Calculations with r2SCAN in VASP are used to identify the strain along [001] under uniaxial stress that brings the uniaxial stress of Zn7HgTe7Se (Pm) to 0.950 GPa, within 0.200 GPa. Calculations can be performed only at the following settings: -2, -1, +1 and +2 %.

At +2 %, the first run produces a value of 1.717 GPa. It is known that more stretching needs more tensile stress. As the value at this stage is too high, the search proceeds to +1 %, which gives 0.889 GPa. The target is thereby reached within the tolerance, and the search closes after two runs.